Task: find the pressure at which the mean nearest-neighbour distance of YScAl2O6 (R32) reaches 1.9142 Å, within 0.0008 Å. Calculations with PBEsol in Quantum ESPRESSO. Runs are available only at 0, 1.5, 3, 4.5 and 6 GPa.

First run at 0 GPa gives 1.9274 Å.

Value so far is too high. Since pressure usually brings the atoms closer together, the next setting is 3 GPa, which gives 1.9188 Å.

Estimate by straight line: 4.6 GPa. Next run at 4.5 GPa: 1.9147 Å.

That meets the tolerance. No further runs needed.